**Worked example: tuning the lattice parameter a of GaN (zinc blende) through the share of Ga replaced by Al**

Problem: at which share of Ga replaced by Al does the lattice parameter a of GaN (zinc blende) reach 4.4354 Å, within 0.0080 Å? We answer this with PBE calculations in CP2K 2026.2. Calculations are available only at the following settings: 0, 25, 50, 75 and 100 %.

The first run, at 0 %, gives 4.5667 Å.
Our first choice was an extreme setting, and it produced a value that is too high. Only one side of the range is left to search. Running 50 % gives 4.4823 Å.
Drawing a straight line through the last two points gives an estimate of about 78 %. We run the nearest setting, 75 %, and get 4.4406 Å.
Here the result meets the target within the tolerance, and the search is complete after three runs.